The volume per atom of Al2Ru (Fddd) is to be brought to 13.731 Å³, with a tolerance of 0.010 Å³, by varying the share of Al replaced by Ga. All values are obtained from r2SCAN calculations in VASP 6.6.1. It is assumed that runs are possible at 0, 25, 50, 75 and 100 % and at no other settings.

At 75 %, the calculation yields 13.902 Å³. A value above the target is obtained, and a second point is needed to see the trend. At 100 %, the result is 14.011 Å³. A straight-line estimate from the last two runs gives approximately 36 %. The nearest possible setting, 25 %, is taken, and a value of 13.762 Å³ results. As the previous step was correct in direction but short of the target, the next run is made at 0 %, giving 13.730 Å³. Since this lies within the tolerance, no further run is needed. By interpolation between the runs, a value of exactly 13.731 Å³ is estimated at approximately 0.8 %.